**Share of Pt replaced by Au required for a target volume per atom in Pt (fcc)**

Target: a volume per atom of 15.6 Å³ for Pt (fcc), within 0.1 Å³. Parameter: share of Pt replaced by Au. Method: LDA in SIESTA 5.4.2. Runs are limited to 0, 12.5, 50, 75 and 100 %.

The search starts at 0 %, with a result of 14.7 Å³.

Because the first run was made at an end setting and gave a value below the target, the search can continue on one side only. The next run uses 12.5 % and gives 14.9 Å³.

A straight line through the last two points meets the target at about 56 %, so the next run is at 50 %, the nearest available setting. It gives 15.6 Å³.

The result is within the tolerance, so no further runs are needed. Total: three runs.